### Locating the pressure at which AgSiB (P6_3/mmc) reached the desired density

For AgSiB (P6_3/mmc), the aim was to find the pressure at which the density came to 6.12 g/cm³, to within 0.03 g/cm³. This was done by calculations with PET-OMAD-S, using UPET. No settings other than 0, 2.5, 5, 7.5 and 10 GPa could be used for the runs.

The first run, at 10 GPa, gave 6.36 g/cm³. Because pressure raises the density, and the value up to this point was too high, 7.5 GPa was taken as the next setting. It yielded 6.24 g/cm³.

A straight line through the two most recent runs met the target at roughly 5.0 GPa. Since 5 GPa was the nearest available setting, it was taken next. It gave 6.11 g/cm³. This lay within the tolerance of the target, and the search ended there after three runs.